## Finding the biaxial strain in its plane that gives Bi2Sb4Te3Se6 (single layer) the wanted band gap

For Bi2Sb4Te3Se6 (single layer) I looked for the biaxial strain in its plane that gives a band gap of 1.418 eV, accepting a deviation of up to 0.020 eV. The calculations were done with GLLB-SC in GPAW. I did not relax the structures in this step. They had been relaxed with PBE beforehand. My runs are limited to -2.4, -1.2, 0, +1.2 and +2.4 %.

My first setting was -2.4 %, which gives 1.774 eV. The first run was at the end of the setting range, and its value was too high. With only one direction left, I moved to 0 %, which gave 1.540 eV. A straight line through the last two runs reaches the target at about +1.3 %. The nearest available setting is +1.2 %, which gives 1.413 eV. This value is acceptable, and I stopped the search.

Below is a summary of each run mentioned so far, kept in the order they were made.

```
strain (%)  band gap (eV)
-2.4                1.774
0                   1.540
1.2                 1.413
```